**Step by step: screening crystals that contain ruthenium for their mean nearest-neighbour distance**

Using PBEsol+SOC in VASP, we calculate the mean nearest-neighbour distance of one candidate at a time, looking among 9 crystals that contain ruthenium for one that gives 2.777 Å within 0.010 Å.

For every candidate, the mean atomic mass is already known. The table lists it.

| candidate | structure | mean atomic mass (u) |
|---|---|---|
| ScRu | CsCl type | 73.01 |
| LiY2Ru | Heusler | 71.46 |
| CuRu | WC type | 82.31 |
| RuSi | CsCl type | 64.58 |
| LiIn2Ru | Heusler | 84.41 |
| HfRu | CsCl type | 139.78 |
| LiGa2Ru | Heusler | 61.86 |
| TiRu | CsCl type | 74.47 |
| LiRuPb2 | Heusler | 130.60 |

For crystals that contain ruthenium, earlier results suggest that a higher mean atomic mass usually goes with a larger mean nearest-neighbour distance. This helps us decide which candidate to try.

Our first calculation is for RuSi, with a result of 2.521 Å. Too low. The next candidate should have a higher mean atomic mass, so we take LiRuPb2, at 130.60 u, and get 2.896 Å. To bring the value down toward the target, we try LiIn2Ru, with a lower mean atomic mass of 84.41 u. The result is 2.784 Å. The search ends with LiIn2Ru, at 2.784 Å. That meets the target, and it needed three runs.